**A target density of states near the Fermi level among films that contain vanadium**

A density of states near the Fermi level of 0.952 states/eV per atom, within 0.030 states/eV per atom, is sought among 11 films that contain vanadium. Candidates are calculated one after another with PBE in VASP. The mean nearest-neighbour distance of every candidate is known from earlier calculations. It is listed in the following table.

```
candidate         crystal structure                    film  mean nearest-neighbour distance (Å)
TiVC2(10-10)                   R-3m                   3.5 Å                                1.983
VAlC2(11-20)                   P3m1                   5.1 Å                                1.877
HfVGa(001)                        –  7 Å, Ga at the surface                                2.658
TaVC(11-20)                    P3m1                   6.1 Å                                2.026
TaNb3V2N6(10-10)              P-62m                  13.0 Å                                2.105
TaV(100)                     P2_1/m                   5.5 Å                                2.567
VAs(001)                       Pnma                   9.4 Å                                2.450
TaNbVC3(010)                   Imm2                   8.8 Å                                2.092
VPt2(001)                      Immm                  16.9 Å                                2.699
TaVN2(11-20)                  P-6m2                   8.6 Å                                2.050
NbVC2(110)                   P4/mmm                   4.4 Å                                2.061
```

In films that contain vanadium, the mean nearest-neighbour distance and the density of states near the Fermi level mostly rise together, as earlier results show. Those with a larger mean nearest-neighbour distance thus tend to have a higher density of states near the Fermi level. This guided the search.

The first candidate is TaNb3V2N6(10-10). Its density of states near the Fermi level is 0.471 states/eV per atom. The result is below the target. So the next candidate has a larger mean nearest-neighbour distance: TaV(100), at 2.567 Å. It gives 1.433 states/eV per atom. The result is too high. The next crystal, VAs(001), has a smaller mean nearest-neighbour distance of 2.450 Å. It yields 0.939 states/eV per atom. This crystal is therefore the one sought.